**Tuning the volume per atom of In2AsN (R3m) by biaxial strain in the (11-20) plane**

At which biaxial strain in the (11-20) plane does the volume per atom of In2AsN (R3m) come to 23.0 Å³, within 0.1 Å³? We answer this with calculations using PBE in VASP 6.6.1. Runs are possible only at -3, -1.5, 0, +1.5 and +3 %, and the search therefore stays within this set.

We start at 0 % and obtain 22.3 Å³.

So far the value is too low. We know that stretching a crystal usually gives it more volume. The next run therefore uses +3 % and returns 23.0 Å³. With this result inside the tolerance around the target of 23.0 Å³, the search concludes after two runs.